Target: a density of states near the Fermi level of 0.739 states/eV per atom for Hf5Ga3 (P6_3/mcm), within 0.005 states/eV per atom. Variable: biaxial strain in the (0001) plane. Method: PBEsol in VASP. The available settings are restricted to -2.4, -1.2, 0, +1.2 and +2.4 %.

Run 1 is made at 0 %. Result: 0.710 states/eV per atom. Below target. To find the direction, the next run is made at -2.4 %, which gives 0.659 states/eV per atom. The last two runs define a straight line that meets the target at about +1.4 %. At +1.2 %, the nearest setting available, the result is 0.737 states/eV per atom. This meets the target of 0.739 states/eV per atom within the tolerance, and the search is complete after three runs.